# Search among crystals of two elements for a given Debye temperature

The question is which of 15 crystals of two elements has a Debye temperature of 120.89 K, within 20.00 K. The Debye temperature is calculated for one candidate at a time with PBE in CP2K.

The following table lists the previously calculated volume per atom of each candidate.

```
candidate    structure  volume per atom (Å³)
La3Sn       Cu3Au type                 33.20
SiPb3              R3m                 37.55
RuAs2             Pnnm                 17.32
TiAl            P4/mmm                 16.24
Sn3N4            Fd-3m                 13.98
ZnO           wurtzite                 12.47
HfAl2      cubic Laves                 17.29
OsO3         ReO3 type                 13.18
Re3W            P4/mmm                 15.17
YB2             P6/mmm                 12.14
NaCl         rock salt                 23.46
TiW2            I4/mmm                 16.07
LiPt         CsCl type                 12.89
SrH2          fluorite                 16.94
WS2              Fd-3m                 17.74
```

Previous results on crystals of two elements were used as a guide. For these, a larger volume per atom has mostly been accompanied by a lower Debye temperature.

TiW2 was calculated first and gives 284.35 K.

To bring the result down, NaCl was tried, having a larger volume per atom of 23.46 Å³. It gives 309.83 K.

With NaCl, the value moved away from the target, which the rule of thumb did not predict. Volume per atom therefore does not account for everything, and more candidates are tried. As the result is above the target, La3Sn was chosen next for its larger volume per atom (33.20 Å³). This gives 185.89 K.

The value is too high. A candidate with a larger volume per atom, SiPb3 at 37.55 Å³, was calculated next and yields 127.01 K.

This crystal meets the tolerance and is the one that was looked for.